# Searching among crystals of three elements for a chosen volume per atom

The search here runs through 10 crystals of three elements, looking for a volume per atom of 44.6 Å³ within 0.5 Å³. Each candidate is calculated in turn with MACE-MPA-0+D3(BJ), using MACE. Already on hand for all candidates is the mean atomic mass, given below.

| candidate | structure | mean atomic mass (u) |
|---|---|---|
| CaSnO3 | Amm2 | 41.36 |
| VCu3Te4 | P-43m | 94.00 |
| HfSiO4 | I4_1md | 45.10 |
| Cs3I2Br | Cmmm | 122.07 |
| Ca3SiO | Pm-3m | 32.86 |
| Y3NbO7 | Pnma | 42.87 |
| Ge3SnO7 | C2 | 40.78 |
| Ga3SbAs2 | Pm | 80.13 |
| Al2InP3 | Imm2 | 43.62 |
| TaNbP2 | Pc | 83.95 |

A useful pattern holds for crystals of three elements in earlier results: a higher mean atomic mass mostly comes with a larger volume per atom.

First up is Ge3SnO7, with a result of 12.4 Å³. Since the value is below the target, Cs3I2Br follows, its mean atomic mass of 122.07 u being higher. It returns 44.9 Å³. That meets the target: Cs3I2Br gives 44.9 Å³, after two runs in all.